PBE calculations in Quantum ESPRESSO are run on 13 crystals that contain rubidium, one at a time, until one shows a refractive index of 1.790 within 0.030. The table lists the minimum direct gap of each candidate, taken from earlier calculations.

```
candidate    structure  minimum direct gap (eV)
Rb2HfF6          P-3m1                      7.1
RbLiH2          P4/mmm                      2.0
Rb2TeF6          Fm-3m                      4.2
RbCa4AsO3        P-6m2                      1.7
RbH          rock salt                      2.9
RbAlF4          P4/mbm                      7.0
RbF        zinc blende                      5.0
RbKH2           P4/mmm                      2.9
CsRbClF           P4mm                      4.9
RbKCl2          P4/mmm                      4.9
RbNaH2          P4/mmm                      2.1
RbScCdN2         P-4m2                      1.3
RbKHgO2           I4mm                      2.2
```

The choice follows a trend from earlier results for crystals that contain rubidium: where the minimum direct gap is larger, the refractive index is mostly lower. The first candidate is RbF, with a refractive index of 1.340. The last result is below the target, so RbNaH2 follows, whose minimum direct gap of 2.1 eV is smaller. It yields 1.756. Drawing a straight line through the last two points gives a minimum direct gap of about 1.9 eV for the target. RbLiH2, with 2.0 eV, is the nearest remaining candidate and gives 1.808. RbLiH2 gives 1.808 and thus meets the target of 1.790.